Among 12 crystals of space group Cm, find one with a longitudinal speed of sound of 2.897 km/s (tolerance 0.060 km/s). Calculations: Stillinger-Weber in LAMMPS, one candidate per run. Earlier calculations give the mean nearest-neighbour distance of each candidate:

```json
[
  {"candidate": "Zn5Te4Se", "mean nearest-neighbour distance (Å)": 2.57},
  {"candidate": "Zn4HgSe2S3", "mean nearest-neighbour distance (Å)": 2.40},
  {"candidate": "CdHgS2", "mean nearest-neighbour distance (Å)": 2.53},
  {"candidate": "ZnCd2Hg3Te3S3", "mean nearest-neighbour distance (Å)": 2.54},
  {"candidate": "Zn4CdTe2Se2S", "mean nearest-neighbour distance (Å)": 2.48},
  {"candidate": "Hg4Se3S", "mean nearest-neighbour distance (Å)": 2.59},
  {"candidate": "Hg5Te3Se2", "mean nearest-neighbour distance (Å)": 2.70},
  {"candidate": "Cd3HgTe2SeS", "mean nearest-neighbour distance (Å)": 2.63},
  {"candidate": "Cd6TeSe5", "mean nearest-neighbour distance (Å)": 2.63},
  {"candidate": "Zn5SeS4", "mean nearest-neighbour distance (Å)": 2.36},
  {"candidate": "Zn3CdHg2S6", "mean nearest-neighbour distance (Å)": 2.39},
  {"candidate": "ZnHgSe2", "mean nearest-neighbour distance (Å)": 2.50}
]
```

Among crystals of space group Cm, those with a larger mean nearest-neighbour distance have mostly had a lower longitudinal speed of sound in earlier results. That guides which candidate to try.

Zn5Te4Se goes first and gives a longitudinal speed of sound of 4.117 km/s.

Above the target. A larger mean nearest-neighbour distance is tried with Hg5Te3Se2 (2.70 Å), which gives 2.860 km/s.

It matches 2.897 km/s, which ends the search after two runs.